## Tuning the Debye temperature of Al2Os (I4/mmm) by share of Os replaced by Ru

Which share of Os replaced by Ru gives Al2Os (I4/mmm) a Debye temperature of 597.6 K? The tolerance is 4.0 K. Runs with PBEsol in VASP settle this. Each run must use one of the settings 0, 25, 50, 75 and 100 %.

At 0 % the result is 536.8 K. The opening run used the extreme setting at one end. Its value lay below the target. The remaining candidates all lie on one side of it. Of these, 50 % comes next. It yields 571.1 K. Drawing a straight line through the last two results gives about 89 %. The closest setting available is 100 %. It yields 625.3 K. A linear estimate from the last two runs puts the target near 74 %. The run is made at 75 %, the closest setting. The result is 596.0 K. The tolerance is met. The search is complete after four runs.